### Looking through crystals that contain hafnium for the right minimum direct gap

To find which of 14 crystals that contain hafnium has a minimum direct gap within 0.20 eV of 3.86 eV, I calculated the candidates in turn with evGW0@r2SCAN, using VASP. All structures had been relaxed with r2SCAN first, and I used them as they were.

The mean atomic mass is already known for every candidate, and I list it below.

```
candidate	mean atomic mass (u)
HfTi7O16 (P1)	32.06
Ba2HfTiO6 (Fm-3m)	59.70
Li2HfF6 (P-31m)	34.04
ZrHf2TiO8 (Immm)	52.01
Hf2GeN4 (P-3m1)	69.38
Hf2CN4 (P-3m1)	60.72
Zr3HfO8 (R-3m)	48.35
Hf3GeO8 (Cmmm)	61.34
Ca3HfSnO7 (I4mm)	44.12
Ba2HfTiO6 (P4/mmm)	59.70
HfO2 (Pca2_1)	70.16
ZrHf2TiO8 (C2/m)	52.01
HfSiO4 (F-43m)	45.10
MgHfN2 (P3m1)	57.70
```

The choice was guided by earlier results on crystals that contain hafnium: those with a higher mean atomic mass mostly have a smaller minimum direct gap. I began with Ba2HfTiO6 (P4/mmm) and found a minimum direct gap of 4.07 eV. Too high. Next I took Hf2CN4, whose mean atomic mass is higher (60.72 u), and got 3.86 eV. So this is the crystal I was looking for, and I stopped after two runs.